For Y4Ti3SnO14 (R-3m), the lattice parameter c is to reach 17.7476 Å, within 0.0200 Å. The share of Ti replaced by Hf needed for this is found with r2SCAN calculations in VASP 6.6.1. Runs are available only at 0, 33.3, 66.7 and 100 %.

The first run, at 66.7 %, gives 17.8919 Å. This is above the target. A second run, at 0 %, is needed to find the direction. It gives 17.6183 Å. By a linear estimate from the last two runs, the target lies at about 32 %. The next run is at 33.3 %, the closest setting. It gives 17.7539 Å. This meets the target of 17.7476 Å within the tolerance. The search is complete.

The table below lists all runs in the order in which they were made.

```
share replaced (%)    c (Å)
66.7                17.8919
0                   17.6183
33.3                17.7539
```